Goal of this workflow: among 17 crystals of space group R3m that contain sulfur, find one whose minimum direct gap is within 0.09 eV of 1.72 eV. The candidates are calculated one at a time in GPAW at the LDA level. Here is the mean nearest-neighbour distance for each candidate, as found in earlier calculations.

| candidate | mean nearest-neighbour distance (Å) |
|---|---|
| MgCdSeS | 2.4661 |
| ZnBeS2 | 2.1332 |
| MgZnS2 | 2.3227 |
| AlCuSeS | 2.2503 |
| MgSnSeS | 2.7140 |
| Al2CS | 2.0186 |
| MgPbSeS | 2.7308 |
| InCdPS | 2.4934 |
| ZnCdSeS | 2.3664 |
| CdPbSeS | 2.7785 |
| WS2 | 2.3849 |
| ZnInPS | 2.3620 |
| ZnGaPS | 2.3146 |
| MoTeS | 2.4904 |
| ZnAlPS | 2.2963 |
| CeZrS2O2 | 2.3286 |
| BiSbS3 | 2.7121 |

In earlier results for crystals of space group R3m that contain sulfur, the minimum direct gap was mostly smaller where the mean nearest-neighbour distance was larger. We use that to pick the next candidate. Our first calculation is for ZnCdSeS, with a result of 1.06 eV. We need to go up, so we try AlCuSeS, whose mean nearest-neighbour distance of 2.2503 Å is smaller. The calculation gives 0.24 eV. The result for AlCuSeS moved away from the target, against the rule of thumb, so mean nearest-neighbour distance is clearly not the only thing that matters. We need to go up, so we try Al2CS, whose mean nearest-neighbour distance of 2.0186 Å is smaller. The calculation gives 1.67 eV. That matches 1.72 eV within the tolerance, so this crystal is the one, found after three runs.